SrHfCu2Sb4 (P4mm): adjusting pressure to reach a given volume per atom

For SrHfCu2Sb4 (P4mm) I look for the pressure that brings the volume per atom to 22.4 Å³ within 0.1 Å³. The runs are PBE calculations done in CP2K. I can only run calculations at the following settings: 0, 2, 4 and 6 GPa.

Beginning with 0 GPa, I get 23.8 Å³. So far the result is too high. It is known that pressure lowers the volume per atom. This points me to 2 GPa, and that run gives 23.0 Å³. From the last two runs, a straight line points to about 3.5 GPa. At 4 GPa, the nearest available setting, the result is 22.4 Å³. This result lies close enough to 22.4 Å³, and the search ends after three runs.